Lattice parameter b of Al2GaP3 (Imm2) as a function of share of P replaced by As

The aim is to find the share of P replaced by As at which the lattice parameter b of Al2GaP3 (Imm2) reaches 11.6074 Å, within 0.0300 Å. This is determined by calculations with MACE-MPA-0+D3(BJ) in MACE. The setting can take only the values 0, 33.3, 66.7 and 100 %, and no others are available for calculation.

The initial run is made at 33.3 % and gives 11.6715 Å.

The result exceeds the target, but one run does not indicate the direction of change. A second run at 100 % gives 12.0280 Å.

The last step went the wrong way, so the next run is made on the other side, at 0 %. It gives 11.5369 Å.

For 33.3 % the result was 11.6715 Å, the closest obtained to the target of 11.6074 Å. It nevertheless lies outside the tolerance, as does the result for the other neighbouring setting, and no setting between 0 % and 33.3 % is available. Linear interpolation between them gives about 17 %.

The following table gives all runs in order of execution.

```
share replaced (%)    b (Å)
33.3                11.6715
100                 12.0280
0                   11.5369
```